**Searching crystals of space group Pmn2_1 that contain oxygen for the desired band gap**

Among 16 crystals of space group Pmn2_1 that contain oxygen, the one with a band gap of 3.3 eV, within 0.2 eV, was sought by calculating one candidate after another with r2SCAN in VASP 6.6.1. The crystal structures used here had been relaxed beforehand with PBE.

The following table gives the known mean atomic mass of each candidate.

```
candidate,mean atomic mass (u)
TiSiO4,23.3
Ca2SeSO6,28.7
TiWO5,44.5
Li3SbO4,25.8
Li3PO4,14.5
Li3AsO4,20.0
Mn3O2F4,30.3
Li3BiO4,36.7
Sc2HfPbO6,57.2
Li3VO4,17.0
SiGeO4,27.5
HfTiO4,48.4
ZnCdO2,52.4
VMnO4,28.3
NbVO5,32.0
TaWO4,71.5
```

For crystals of space group Pmn2_1 that contain oxygen, previous results indicate that the band gap is mostly smaller when the mean atomic mass is higher, and the search made use of this. The search begins with Li3BiO4, which gives a band gap of 1.8 eV. Since the result lies below the target, the next candidate has a lower mean atomic mass. It is Li3SbO4, at 25.8 u, and it gives 3.3 eV. This is the crystal the search was looking for, so no further candidates were examined.